## Which pressure gives NaLiI6O16 (P-4) the minimum direct gap we want?

At which pressure does the minimum direct gap of NaLiI6O16 (P-4) reach 2.91 eV, within 0.02 eV? I answer this with PBE calculations in VASP. For this exercise, runs are possible at 0, 2.5, 5 and 10 GPa only.

I start at 0 GPa and get 3.10 eV. Because the first setting was already the last one available in its direction, a value that is too high leaves me with one side to search. I pick 5 GPa and obtain 2.83 eV. The linear estimate from the last two runs is about 3.5 GPa. I use 2.5 GPa, the nearest available setting, which gives 2.91 eV. Close enough: the search finishes here, after three runs in total.